**Determination of the biaxial strain in the (001) plane at which AlAs (rock salt) attains a specified volume per atom**

For AlAs (rock salt), the biaxial strain in the (001) plane is to be found at which the volume per atom equals 18.01 Å³ within 0.08 Å³. Runs are made with LAK in VASP. Runs are limited to the following settings: -3, -1.5, 0, +1.5 and +3 %.

The search is begun at +3 %, where 19.29 Å³ is found.

Because stretching a crystal usually gives it more volume, a value that is too high indicates on which side the search should continue. Accordingly, 0 % is tried next, and 18.42 Å³ is obtained.

The last two runs, joined by a straight line, put the target at roughly −1.4 %. The run is made at −1.5 %, the nearest available setting, and gives 18.03 Å³.

With this result inside the tolerance, the search is complete after three runs.